# Matching the lattice parameter a of MgTe (wurtzite) to a target value through the share of Te replaced by S

At which share of Te replaced by S does the lattice parameter a of MgTe (wurtzite) come to 4.1481 Å, within 0.0300 Å? This is determined with SCAN+rVV10 in VASP. Calculations are available for 0, 25, 50, 75 and 100 % only.

At 50 %, the first run yields 4.2949 Å. The value exceeds the target, but the direction of change cannot be told from a single run. A further run at 25 % gives 4.4219 Å.

Linear estimation from the last two results gives about 79 %. At 75 %, the nearest setting available, 4.1496 Å is obtained. The target is thus met within the tolerance after three runs.